Finding the share of S replaced by Se at which SnS2 (CdI2 type) reaches a target lattice parameter a

We determine at what share of S replaced by Se the lattice parameter a of SnS2 (CdI2 type) comes to 3.70 Å within a tolerance of 0.01 Å. The calculations are carried out with PBE+D3(BJ) in CP2K. Within the present set of calculations, the setting can take only the values 0, 16.7, 66.7, 83.3 and 100 %, and values in between are not accessible.

Starting at 66.7 %, we obtain 3.82 Å.
The first value is above the target, and to learn which direction to take, we perform a second run at 16.7 %, where the result is 3.73 Å.
A straight line through the last two runs reaches the target at about 0 %. The nearest available setting is 0 %, and there the calculation gives 3.70 Å.
The target of 3.70 Å is thus met within the tolerance, which concludes the search.